Using the unnamed code with HSE06, we search for the biaxial strain in the (11-20) plane at which the volume per atom of MgCN2 (R-3m) equals 10.774 Å³ within 0.010 Å³. The set of available settings is limited to -1.5, -1, -0.5 and 0 %.

The first calculation is made at -1.5 % and gives 10.704 Å³. The current value is too low, and stretching a crystal usually gives it more volume. This points towards -0.5 %, where the result is 10.840 Å³.

From a straight line through the two most recent points, the target lies near -0.99 %. At -1 %, the nearest available setting, the result is 10.771 Å³. This result is close enough to the target, so no further runs are needed.

The runs discussed so far are summarised below, in the order in which they were performed.

| strain (%) | volume per atom (Å³) |
|---|---|
| -1.5 | 10.704 |
| -0.5 | 10.840 |
| -1 | 10.771 |